The volume per atom of Ga2Au (antifluorite) depends on the biaxial strain in the (001) plane. We seek the setting that gives 18.62 Å³, within 0.03 Å³, using calculations with PBEsol in the unnamed plane-wave code. The search is restricted to the settings at which runs can be performed, namely -1.5, 0, +1.5 and +3 %.

Starting at 0 %, we obtain 18.78 Å³. As the value found so far is too high and stretching a crystal usually gives it more volume, the search continues with -1.5 %. The result at this setting is 18.60 Å³. This value is close enough to 18.62 Å³, and the search is complete after two runs. An interpolation between the runs places the exact value 18.62 Å³ at roughly -1.33 %.